Finding the pressure that gives TaNb3N4 (C2/m) a target lattice parameter a

This search asks which pressure gives TaNb3N4 (C2/m) a lattice parameter a of 10.3184 Å, within 0.0040 Å. The calculations are done with MACE-MPA-0 in MACE. Runs can be done at 0, 2.5, 5 and 10 GPa, but not at any setting in between or beyond.

At 0 GPa, the first result is 10.3642 Å.

The current result is too high. Given that pressure usually shortens the lattice parameters, the setting 2.5 GPa is the sensible next step, and it yields 10.3409 Å.

Drawing a straight line through the last two points puts the target near 4.9 GPa, so we run at 5 GPa, the closest setting available, and get 10.3169 Å.

That meets the target of 10.3184 Å. The search is complete after three runs.